**Finding the biaxial strain in the (001) plane at which CaF2 (fluorite) reaches the wanted minimum optical phonon frequency**

The question here is at which biaxial strain in the (001) plane the minimum optical phonon frequency of CaF2 (fluorite) reaches 205.5 cm⁻¹, within 2.0 cm⁻¹. I answered it with PBEsol calculations in VASP. I should say that runs are possible at 0, +1.5, +3 and +4.5 % and at nothing in between.

The first setting tried was 0 %, and it gave 254.0 cm⁻¹.
The first run was at one end of the available settings, and its result came out too high. That leaves only the settings on one side, so the next run used +3 %, which gives 223.0 cm⁻¹.
Drawing a straight line through the last two results puts the target at roughly +4.7 %. The closest setting I could use was +4.5 %, and it gave 206.2 cm⁻¹.
That meets the target within the tolerance, so there was no need to go further. In all, the search used three runs.